## The mean nearest-neighbour distance of CdGeP2 (I-42d) as a function of biaxial strain in the (001) plane

Using SCAN+rVV10 in VASP 6.6.1, we look for the biaxial strain in the (001) plane at which CdGeP2 (I-42d) reaches a mean nearest-neighbour distance of 2.3818 Å, allowing a deviation of 0.0006 Å. We cannot choose the setting freely, because runs are possible only at -1, -0.5, 0, +0.5 and +1 %.

Our first run is at 0 %. It gives 2.3854 Å. Our current result is too high. We know from physics that stretching a crystal usually moves its atoms apart. This points to -0.5 % as the next setting, and the calculation gives 2.3822 Å. With this value inside the tolerance, the search is complete after two runs.